Determination of the pressure at which TlBiS2 (R-3m) attains a prescribed lattice parameter c

This problem asks for the pressure that brings the lattice parameter c of TlBiS2 (R-3m) to 21.93 Å, within 0.02 Å. Each run is an r2SCAN calculation in GPAW. A run may be performed at each of the settings 0, 0.5, 1, 1.5 and 2 GPa, but at no other setting.

The first run, at 2 GPa, gives 21.86 Å. The current value is too low. It is known that pressure usually shortens the lattice parameters, so the search continues with 1 GPa, which yields 22.03 Å.

A straight line through the last two runs reaches the target at about 1.59 GPa. The nearest available setting is 1.5 GPa, which gives 21.94 Å. The target is thus met within the tolerance, and the search concludes after three runs.